**Which pressure gives MnFeBi2O6 (P4/mmm) the wanted volume per atom**

This search looks for the pressure at which the volume per atom of MnFeBi2O6 (P4/mmm) comes to 11.2 Å³, within 0.1 Å³, using PBE in VASP 6.6.1. Only the settings 0, 4, 8 and 16 GPa are available for runs.

At 0 GPa, the first calculation yields 11.6 Å³. The current result is too high, and pressure lowers the volume per atom. The next run therefore uses 8 GPa and yields 11.1 Å³. This lies within the tolerance of the target, so the search ends here.